Matching a wanted volume per atom within crystals that contain bromine

I looked for a crystal among 12 crystals that contain bromine whose volume per atom is 25.538 Å³ to within 0.600 Å³, computing one at a time with PBEsol in VASP. The table gives the mean atomic mass, known beforehand for all candidates.

```json
[
  {"candidate": "K4BrF3", "structure": "Pm-3m", "mean atomic mass (u)": 36.66},
  {"candidate": "Cs2AgAuBr3Cl3", "structure": "Fmm2", "mean atomic mass (u)": 91.67},
  {"candidate": "Ga4As2BrCl", "structure": "Pm", "mean atomic mass (u)": 68.01},
  {"candidate": "MgTiPBr", "structure": "Pmm2", "mean atomic mass (u)": 45.76},
  {"candidate": "Cs2AgBiBr6", "structure": "P4/mmm", "mean atomic mass (u)": 106.21},
  {"candidate": "LaYBr3Cl3", "structure": "P3", "mean atomic mass (u)": 71.73},
  {"candidate": "Na2Li2AsBr", "structure": "R3m", "mean atomic mass (u)": 35.78},
  {"candidate": "KLaBrN", "structure": "R3m", "mean atomic mass (u)": 67.98},
  {"candidate": "Rb2TeBr3Cl3", "structure": "R3m", "mean atomic mass (u)": 71.62},
  {"candidate": "Cs3KBr4", "structure": "Pm-3m", "mean atomic mass (u)": 94.68},
  {"candidate": "FeNiP2Br2", "structure": "Pm", "mean atomic mass (u)": 56.05},
  {"candidate": "Cs12Br5Cl3O2", "structure": "R32", "mean atomic mass (u)": 96.94}
]
```

For crystals that contain bromine, previous calculations show mean atomic mass and volume per atom mostly rising together: a higher mean atomic mass, a larger volume per atom. The choice follows from that. First candidate Cs12Br5Cl3O2, result 40.063 Å³. Too high. A lower mean atomic mass should help, so MgTiPBr (45.76 u) comes next and yields 25.042 Å³. This crystal fits, so the search stops.